Tuning the Young's modulus of CaS (rock salt) by pressure

I want to know at what pressure the Young's modulus of CaS (rock salt) comes to 115.79 GPa, within 0.70 GPa, and I determine this from PBEsol calculations run in VASP 6.6.1. I can run the calculation at 0, 1, 2, 3 and 4 GPa and at no other setting.

My first setting was 0 GPa, which gives 102.50 GPa. I began at one end of the available settings. The value was too low, so the only settings left to try were on one side, and I continued with 1 GPa. It gave 106.62 GPa. From the last two runs, a linear estimate points to about 3.2 GPa, so I chose 3 GPa as the nearest available setting. It gives 114.14 GPa. Since the change went the right way but fell short, the next setting is 4 GPa, further along. Result: 117.73 GPa. No setting meets the target. The target of 115.79 GPa lies between the results for 3 GPa and 4 GPa, which are neighbours, but neither is within tolerance. The closest is 3 GPa with 114.14 GPa. A straight line between the two results reaches 115.79 GPa at about 3.5 GPa.